The aim is to find the thickness of a film with (10-10) faces at which MnNiTe2 (P-3m1) has a work function of 4.591 eV, to within 0.008 eV. The runs use PBEsol in SIESTA. We can only run the calculations at 3.5, 6.9, 10.4 and 13.9 Å.

The search opens with a run at 6.9 Å, which gives 4.499 eV. That is too low. One run does not show which way to go, so a second run follows at 13.9 Å. It gives 4.594 eV. This is within the tolerance, so the search ends here.